This section seeks the strain along [001] under uniaxial stress that brings the transverse strain of Ti3CoPd2Ge3 (Amm2) to -0.574 %, within 0.070 %. The calculations are done with PBE in the unnamed plane-wave code. Within this work, runs are possible at -2, -1, +1 and +2 % and at no other settings.

First, -1 % is tried, giving 0.359 %. It is known that a crystal that is stretched in one direction usually shrinks across it. With the present value too high, the next run therefore uses +1 %, which yields -0.346 %. Linear estimation from the last two runs gives about +1.6 %. Of the available settings, +2 % lies nearest, and it yields -0.701 %. Neither of the adjacent settings +1 % and +2 % meets the tolerance, although the target of -0.574 % lies between their results. The closest result belongs to +2 %, with -0.701 %. A linear estimate between the two puts the crossing at roughly +1.6 %.